The aim is to find the biaxial strain in its plane at which In2SeS (single layer) has a film height of 5.24 Å, to within 0.01 Å. Calculations were performed with PBEsol using GPAW. Calculations are available only at the following settings: -1.2, 0, +1.2 and +2.4 %.

The first run, at −1.2 %, gives 5.30 Å. The search began at the end of the range of settings. That result exceeded the target, which leaves settings in only one direction. Accordingly, +1.2 % followed, with a result of 5.20 Å.

A straight line through the last two runs reaches the target at about +0.2 %. The nearest available setting is 0 %, which gives 5.25 Å. This is within the tolerance, and the search ends here.